# Biaxial strain in the (0001) plane as a handle on the density of states near the Fermi level of GaFe3 (P6_3/mmc)

What we want is the biaxial strain in the (0001) plane at which GaFe3 (P6_3/mmc) has a density of states near the Fermi level of 0.59 states/eV per atom, give or take 0.01 states/eV per atom. To find it, we run r2SCAN calculations in GPAW 26.7.0. For the structures, we used ones already relaxed with PBEsol, a separate method from the one used here. Our options for the calculation are -1.5, 0, +1.5 and +3 %. Any answer has to be one of these.

Our first run is at 0 %, and it returns 0.50 states/eV per atom. Since the value is below the target and one run doesn't show the direction, we add a second run at +3 %, which gives 0.59 states/eV per atom. Here the result is inside the tolerance, and the search is done after two runs.